Question: which of these 13 crystals of space group P6/mmm reaches a bulk modulus of 212.55 GPa, within 6.00 GPa? I answer it by calculating candidates one by one with PET-OMAD-S in UPET.

From earlier calculations, the candidates have the following volumes per atom.

```
candidate  volume per atom (Å³)
LaMg3Si2                  21.47
SrSi2                     22.09
TaAl2                     15.94
LaRu3B2                   13.34
LuH2Cl                    14.77
ScH2Cl                    13.06
ScB2                       9.83
ZrBe5                     10.24
LiPt5                     17.15
LaIn3Si2                  23.67
SrZn3Cu2                  16.67
BaSi2                     24.41
YRu3B2                    12.84
```

Earlier results for crystals of space group P6/mmm show that those with a larger volume per atom mostly have a lower bulk modulus. I use this to choose the next candidate.

My first choice is YRu3B2, which gives 225.87 GPa.

The value is too high, so the next candidate is LaRu3B2, with a larger volume per atom of 13.34 Å³. It yields 211.96 GPa.

That matches the target of 212.55 GPa within the tolerance, so I stop here.